## Target minimum direct gap among crystals of space group P-3m1

The aim is to find, among 13 crystals of space group P-3m1, one with a minimum direct gap of 2.463 eV (tolerance 0.200 eV). Candidates are calculated one by one using GLLB-SC in GPAW. Before these calculations, all geometries had been optimised using PBE. Known values of mean atomic mass for all candidates:

| candidate | mean atomic mass (u) |
|---|---|
| BaMg2As2 | 67 |
| Li2ZrN2 | 27 |
| BaSrMg4As4 | 62 |
| LiInTl2Cl6 | 74 |
| Bi2O3 | 93 |
| BaSrMg4Bi4 | 116 |
| AlInCu2Se4 | 73 |
| MgCd2O3 | 50 |
| BaSr2MgGe2O8 | 44 |
| Na3TaNb2O9 | 39 |
| SrCd2P2 | 75 |
| BaMg2Bi2 | 121 |
| Cd2PbSe2S | 104 |

Among crystals of space group P-3m1, a higher mean atomic mass has mostly gone with a smaller minimum direct gap in earlier results. The search used this as a guide.

First candidate: BaSr2MgGe2O8, 6.818 eV. With the result too high, the next choice is BaSrMg4Bi4, which has a higher mean atomic mass (116 u). The calculation gives 1.317 eV. Taking the last two results as points on a straight line places the target at a mean atomic mass near 101 u. With 104 u, Cd2PbSe2S is the nearest remaining candidate. It gives 1.464 eV. With the result too low, the next choice is Bi2O3, which has a lower mean atomic mass (93 u). The calculation gives 2.972 eV. The search was closed at this point. Its rule, together with the values found so far, narrows the mean atomic mass of the crystal sought to between 93 u and 104 u. None of the candidates still untried lies within that range, and the closest result remains Bi2O3's, at 2.972 eV.